One candidate at a time, PBE+D3(BJ) calculations in VASP give the change in volume per atom of 9 point defects in crystals that contain selenium until one reaches 1.224 %, within 0.100 %. Candidates and their distance to the site's neighbours, from earlier calculations:

| candidate | crystal structure | defect | mean distance to neighbours (Å) |
|---|---|---|---|
| Mo4TeSe3S4 | P3m1 | Bi-doped, cell of 36 atoms | 2.92 |
| TaNbSe2S2 | P3m1 | 25% Br | 2.65 |
| Sn4Se5S3 | Cm | Br-doped, cell of 24 atoms | 2.90 |
| Se | P3_221 | S-doped, cell of 27 atoms | 2.28 |
| Ga2SeS | R3m | 7.14% Cd | 2.56 |
| Nb3VTe4Se4 | P3m1 | 8.33% I | 2.79 |
| ZrSe2 | CdI2 type | Te-doped, cell of 27 atoms | 2.88 |
| W3MoSe6S2 | P3m1 | 5.56% Sb | 2.76 |
| PdTeSe | P3m1 | S-doped, cell of 36 atoms | 2.50 |

For point defects in crystals that contain selenium, a larger distance to the site's neighbours has mostly come with a larger change in volume per atom in earlier results, and the choice uses this.

1. The first candidate is W3MoSe6S2 with 5.56% Sb. Its change in volume per atom comes out as 0.624 %.
2. To bring the value up, the next candidate has a larger distance to the site's neighbours: Te-doped ZrSe2 (2.88 Å). It returns 1.291 %.

Done in two runs: this crystal is the one that was looked for.